Here the volume per atom is varied until the band gap of PbO (zinc blende) comes to 0.65 eV, allowing 0.01 eV either way. Each run is an r2SCAN calculation in VASP 6.6.1. Runs can be set up at 21.266, 21.924, 22.581 and 23.239 Å³, but not at any setting other than these.

I started at 23.239 Å³, which gives 0.80 eV. At an end of the range, the first value was too high. There is nothing further out to try, so the search steps inward to 22.581 Å³, where the value is 0.73 eV. Fitting a straight line to the last two runs gives roughly 21.83 Å³. Taking the nearest available setting, 21.924 Å³, the result is 0.65 eV. That counts as a match for the target, and the search is finished after three runs.